The aim is to find the biaxial strain in its plane at which the mean nearest-neighbour distance of ZnBi2Te4 (single layer) reaches 3.032 Å, within 0.002 Å. This is determined by a series of PET-OMat-S calculations in UPET 0.3.1. Calculations are available only at the following settings: 0, +1.2, +2.4 and +3.6 %.

The search begins at +3.6 %, where the result is 3.045 Å.

The result up to this point is too high. Given that stretching a crystal usually moves its atoms apart, the setting +2.4 % is examined next. It gives 3.031 Å.

With this result inside the tolerance, the search is complete after two runs.